Using PBE in GPAW, I look for the pressure at which the volume per atom of SrS (rock salt) equals 26.38 Å³, within 0.10 Å³. You can choose among 0, 1.5, 3 and 4.5 GPa, since these are the settings at which runs can be done.

At 0 GPa, the first result is 27.82 Å³.

The current result is too high. I use the fact that pressure lowers the volume per atom to choose the side, and run 3 GPa. The result is 26.35 Å³. The result lies within the tolerance, so I am done after two runs.